# Finding the pressure that gives BaSrZr2O6 (Imm2) a chosen band gap

At what pressure does the band gap of BaSrZr2O6 (Imm2) reach 3.61 eV, within 0.01 eV? We answer this with calculations using PBEsol in VASP. Only the following settings are available for runs: 0, 4, 8 and 16 GPa.

The run at 0 GPa comes first and gives 3.49 eV. An initial calculation at the limit of the range gave a value below the target. Only settings in one direction are therefore left, and 8 GPa follows with 3.61 eV. That is within the tolerance, and the search is complete.